## Finding the biaxial strain in the (111) plane that gives ZnSe (zinc blende) a chosen density

This section asks what biaxial strain in the (111) plane brings the density of ZnSe (zinc blende) to 5.20 g/cm³. A tolerance of 0.01 g/cm³ applies, and the calculations use Stillinger-Weber in LAMMPS 22 Jul 2025. Runs can be carried out at -1, 0, +1 and +2 %, and at no other setting.

The search begins at 0 %, which yields 5.26 g/cm³. The value so far is too high. It is known that stretching a crystal usually lowers its density. The next run therefore uses +2 %, which gives 5.14 g/cm³.

Drawing a straight line through the two latest points places the target near +1.0 %. The run is made at +1 %, the nearest available setting, and gives 5.20 g/cm³. At +1 %, the value of 5.20 g/cm³ lies close enough to 5.20 g/cm³. The search is complete after three runs.